Calculations with LDA in GPAW are made one candidate at a time to find which of 11 crystals with the fcc structure has an elastic constant C44 of 295 GPa, within 10 GPa. The volume per atom of each candidate is known from earlier calculations and is listed below.

| candidate | volume per atom (Å³) |
|---|---|
| Fe | 9.660 |
| Re | 14.305 |
| Cu | 10.973 |
| Pb | 28.829 |
| Au | 16.874 |
| In | 24.351 |
| Ti | 15.963 |
| Sn | 25.636 |
| Mn | 10.102 |
| Ir | 13.771 |
| Li | 19.091 |

As a guide, earlier data on crystals with the fcc structure show that the elastic constant C44 is mostly lower for those whose volume per atom is larger.

First, In is calculated. Its elastic constant C44 is 10 GPa.

Since the value falls short of the target, a crystal with a smaller volume per atom is chosen next. This is Fe, at 9.660 Å³, which gives 289 GPa.

This lies inside the tolerance, which identifies this crystal as the one sought.